Crystals of space group P4/nmm with a prescribed Young's modulus

A Young's modulus of 17.79 GPa, within 3.00 GPa, is sought among 9 crystals of space group P4/nmm, calculating the candidates one by one with PET-OMAD-S in UPET. The table below lists the mean nearest-neighbour distance of every candidate, taken from earlier calculations.

| candidate | mean nearest-neighbour distance (Å) |
|---|---|
| CsLiSe | 2.9494 |
| RbLiSe | 2.8980 |
| NaLiSe | 2.6884 |
| CsKS | 3.1977 |
| BaIn2 | 3.2333 |
| ZrAg | 2.8740 |
| NaLiS | 2.5624 |
| KLiSe | 2.8493 |
| HfSiSe | 2.6616 |

In crystals of space group P4/nmm, as earlier results show, the Young's modulus mostly falls as the mean nearest-neighbour distance rises, being lower where the mean nearest-neighbour distance is larger, and the choice follows this.

The search starts with RbLiSe, which gives 35.88 GPa. Since the result is too high, CsLiSe is taken next, with its larger mean nearest-neighbour distance of 2.9494 Å. It gives 33.77 GPa. Since the result lies above the target, the next candidate should have a larger mean nearest-neighbour distance. The choice is CsKS (3.1977 Å), giving 19.20 GPa. This crystal is therefore the one sought, found after three runs.